This search looks for the thickness of a film with (001) faces that brings the minimum direct gap of NaH (rock salt) to 3.84 eV, to within 0.02 eV, using PBE calculations in GPAW. A prior relaxation with r2SCAN provided the crystal structures for these calculations. Runs are available only at the following settings: 7.2, 12, 16.8 and 21.5 Å.

The initial run is made at 12 Å and gives 4.04 eV. The value is above the target, and the direction is not yet known. A second run is made at 7.2 Å, giving 4.32 eV. The last step increased the distance to the target. Switching sides to 16.8 Å gives 3.93 eV. The last step went the right way but not far enough. The next run goes further, to 21.5 Å, and gives 3.85 eV. This is within the tolerance of the target, and the search ends after four runs.